The task was to find a crystal with a defect formation energy of 3.789 eV, within 0.060 eV, among 8 point defects in crystals that contain aluminium. Calculations used r2SCAN in GPAW 26.7.0, one crystal after another.

Each candidate had an outward shift of the neighbours from previous calculations. These values are listed below.

```
candidate   crystal structure                                                defect  mean outward shift of neighbours (Å)
Al                   P6_3/mmc            Al vacancy (site 1 of 2), cell of 35 atoms                                 -0.03
AlGa2Sb2As               P3m1  Sb vacancy (next to 3 Al and 1 Ga), cell of 23 atoms                                 -0.18
Al5InAs6                   Cm            As vacancy (site 2 of 6), cell of 23 atoms                                 -0.10
NaAlI4                   Pnma             I vacancy (site 1 of 3), cell of 23 atoms                                 -0.20
GaAlAs2                  P3m1            As vacancy (site 2 of 6), cell of 35 atoms                                 -0.28
Al2GaAs3                 P3m1     As-on-Al antisite (site 2 of 2), cell of 24 atoms                                  0.13
Al2GaInSe6                 R3            Se vacancy (site 1 of 2), cell of 29 atoms                                 -0.02
MgAlB4                   Immm                          Mg vacancy, cell of 23 atoms                                 -0.02
```

For point defects in crystals that contain aluminium, earlier data linked outward shift of the neighbours and defect formation energy. A larger outward shift of the neighbours mostly came with a lower defect formation energy. That guided which candidate we tried.

A first calculation on the Se vacancy in Al2GaInSe6 gave a defect formation energy of 2.147 eV. That was too low. So a crystal with a smaller outward shift of the neighbours came next: the As vacancy in GaAlAs2, with -0.28 Å. It gave 3.747 eV. This was the one. It met the target of 3.789 eV, and the search ended after two runs.